Here we search 12 crystals of space group I-42d for a density of 3.905 g/cm³, allowing 0.100 g/cm³. The calculations use rev-vdW-DF2 in CP2K 2026.2 and treat one candidate at a time.

The table below lists the mean atomic mass of each candidate, which is already known.

\begin{tabular}{lr}
\hline
candidate & mean atomic mass (u) \\
\hline
SnO2 & 50 \\
CdGeP2 & 62 \\
GaAuS2 & 83 \\
AlCuS2 & 39 \\
ZnSnAs2 & 83 \\
GaAuTe2 & 130 \\
ScInN2 & 47 \\
LiGaS2 & 35 \\
CO2 & 15 \\
InAuTe2 & 142 \\
ZnSnP2 & 62 \\
AlAuTe2 & 120 \\
\hline
\end{tabular}

In earlier results for crystals of space group I-42d, crystals whose mean atomic mass is higher mostly have a density that is higher. This gives us a reasonable order in which to try the candidates. For AlAuTe2, the first crystal we calculate, the density is 6.463 g/cm³. This is too high, so we turn to a crystal with a lower mean atomic mass: SnO2, whose mean atomic mass is 50 u. It gives 3.841 g/cm³. The result lies within the tolerance, which makes this the crystal sought. No further candidates need to be checked.